# Crystals that contain magnesium: screening for a target effective electron mass

Of 12 crystals that contain magnesium, the one whose effective electron mass equals 0.13 mₑ to within 0.01 mₑ is to be identified. Calculations are done singly, with PBE using VASP.

From previous calculations, the following values of the band gap are known for the candidates.

| candidate | band gap (eV) |
|---|---|
| Mg6Te4SeS (C222) | 2.1 |
| MgCd3F8 (Immm) | 3.4 |
| MgZn3Te2S2 (P3m1) | 0.5 |
| MgBeTe4 (P2_1/c) | 0.5 |
| MgZn3CdTe5 (R3m) | 0.8 |
| MgIn2SiO6 (P-6m2) | 0.3 |
| MgCdC2O6 (R-3) | 3.5 |
| MgZnSi2O6 (Pmc2_1) | 4.4 |
| MgZnSe2 (P6_3mc) | 1.5 |
| Mg2TaAlO6 (P4/mmm) | 1.7 |
| Mg2HfSn2O8 (C2/m) | 2.2 |
| Mg2PCl (P3m1) | 1.8 |

The choice is guided by a trend seen in earlier results for crystals that contain magnesium: where the band gap is larger, the effective electron mass is mostly larger as well.

The search began with MgZn3CdTe5. Its effective electron mass came out as 0.08 mₑ. As the value is too low, the search moved to a larger band gap, choosing MgZnSe2 (1.5 eV). The calculation gave 0.13 mₑ. This identifies the crystal in question, and no further candidates were examined.